The aim was to identify which of 9 crystals of space group C2/m that contain oxygen had a band gap of 1.8 eV within 0.1 eV. Candidates were calculated one after the other with PBEsol+D3 in SIESTA 5.4.2.

The following table lists the candidates together with their volume per atom, taken from earlier calculations.

```
candidate   volume per atom (Å³)
Sr2Sb2S3O2                20.863
Ga2O3                     10.537
Ca6Si2SO                  23.242
SiGe3O8                    9.112
In2Ge2O7                  13.084
Al2O3                      9.351
Mg5ZnO6                    9.347
AlIn2Cu3O6                12.310
SiSn3O8                   11.111
```

Among crystals of space group C2/m that contain oxygen, a larger volume per atom had mostly gone with a smaller band gap in earlier results, and this was used to select the next candidate. We began with Sr2Sb2S3O2, which gave 0.9 eV. The value lay below the target, and the search moved to a smaller volume per atom. The candidate In2Ge2O7, with a volume per atom of 13.084 Å³, gave 1.8 eV. This crystal was therefore identified as the one sought, and the search ended after two runs.